**Locating the thickness of a film with (110) faces that yields a desired mean nearest-neighbour distance for TiO2 (rutile)**

For TiO2 (rutile), we vary the thickness of a film with (110) faces until the mean nearest-neighbour distance matches 1.9085 Å to within 0.0010 Å, calculated with Buckingham in LAMMPS. No setting other than 6.5, 9.7, 13 and 16.2 Å can be sampled.

Starting from 9.7 Å, the calculation gives 1.9047 Å. With the result below the target and only one point available, a run at 6.5 Å tests the direction. It returns 1.8897 Å. The last step went the wrong way, so 16.2 Å, on the other side, is next. It gives 1.9129 Å. Since the results at 9.7 Å and 16.2 Å bracket the target, we run at 13 Å, between them, and obtain 1.9087 Å. No further adjustment is required, as this result meets the tolerance.